Using GPAW and MS2, a series of runs was performed on HfO2 (fluorite) to locate the pressure at which its mean nearest-neighbour distance equals 2.164 Å within 0.001 Å. The setting may take the values 0, 3, 6 and 9 GPa and no others.

The value obtained at 0 GPa, the starting point, is 2.186 Å. The result up to this point is too high. Given that pressure usually brings the atoms closer together, the setting 3 GPa is taken next, and it gives 2.178 Å.

A straight line through the last two runs reaches the target at about 8.2 GPa. The nearest available setting, 9 GPa, gives 2.164 Å. As this lies within the tolerance around the target value, 2.164 Å, the search stops here after three runs.